Ga (Cmce): choosing the biaxial strain in the (001) plane to reach a given density

I searched for the biaxial strain in the (001) plane at which the calculated density of Ga (Cmce) equals 5.837 g/cm³ within 0.010 g/cm³. All runs used RPBE+D3 in VASP. Only a fixed set of settings could be run, namely -3.6, -2.4, -1.2 and 0 %.

A first run at −2.4 % resulted in 5.934 g/cm³. It is known that stretching a crystal usually lowers its density. Because the current value was too high, this pointed to −1.2 % as the next setting, and the run there gave 5.843 g/cm³. Since this value lies within the tolerance, no further runs were needed, and the search took two runs in total.